### Which of the crystals that contain tantalum has the formation energy we need

I looked for one of 14 crystals that contain tantalum with a formation energy of -2.072 eV/atom within 0.100 eV/atom, calculating the candidates one by one with PBEsol in VASP 6.6.1. The mean atomic mass of every candidate is already known and is listed below.

| candidate | structure | mean atomic mass (u) |
|---|---|---|
| Ba2TaOsO6 | P4/mmm | 74 |
| TaInO2 | R-3m | 82 |
| TaNb4N5 | Amm2 | 62 |
| SrTaPbBiO6 | Cm | 78 |
| Ta4AsP3 | C2 | 111 |
| Li2HfTa | Pmm2 | 93 |
| Ti2Ta3Sn2C3 | P3m1 | 91 |
| TaAlGe2O6 | P4/mmm | 45 |
| NaTaO3 | Pnma | 50 |
| TaWSiC | R3m | 101 |
| TaNbO5 | Immm | 51 |
| TaVTe4 | P2/m | 124 |
| TaPt | P4/nmm | 188 |
| TiTaAl2 | Amm2 | 71 |

Earlier results for crystals that contain tantalum show that those with a higher mean atomic mass mostly have a higher formation energy, and I used that to guide the choice.

First up was TaVTe4, at -0.320 eV/atom. Being above the target, this pointed towards a lower mean atomic mass, so I took TiTaAl2 next, with a mean atomic mass of 71 u, and got -0.321 eV/atom. Too high, so I moved to a crystal with a lower mean atomic mass, namely TaAlGe2O6 (45 u), which gave -2.061 eV/atom. So this is the crystal in question, and the search ended after three runs.